Task: among 9 films with (110) faces that contain selenium, find one whose ionisation energy is 5.47 eV, within 0.04 eV. Candidates are computed one after another. We use r2SCAN in VASP 6.6.1.

Earlier calculations give the mean nearest-neighbour distance of each candidate. The table lists these values.

\begin{tabular}{lrrr}
\hline
candidate & crystal structure & film & mean nearest-neighbour distance (Å) \\
\hline
TlCuSe2(110) & I-42d & 6.2 Å & 2.410 \\
PbSe(110) & rock salt & 13.2 Å & 2.883 \\
GaAgSe2(110) & I-42d & 6.3 Å & 2.413 \\
Na2Se(110) & antifluorite & 4.8 Å & 2.834 \\
SrSe(110) & rock salt & 13.2 Å & 3.055 \\
CaSe(110) & rock salt & 10.4 Å & 2.902 \\
Pb2SeS(110) & P4/mmm & 9.0 Å & 2.927 \\
Li2Se(110) & antifluorite & 8.5 Å & 2.523 \\
Mg3Te2Se(110) & – & 12 Å, Se at the surface & 2.725 \\
\hline
\end{tabular}

The choice rests on earlier results for films with (110) faces that contain selenium. There, a larger mean nearest-neighbour distance mostly comes with a lower ionisation energy.

The first calculation is for CaSe(110). It yields 4.45 eV. The result lies below the target. So we move to a smaller mean nearest-neighbour distance. GaAgSe2(110), with 2.413 Å, gives 5.94 eV. A straight line through the last two results puts the target at a mean nearest-neighbour distance of about 2.567 Å. Among those left, Li2Se(110) comes nearest, at 2.523 Å. It gives 5.49 eV. This crystal fits. The search is complete after three runs.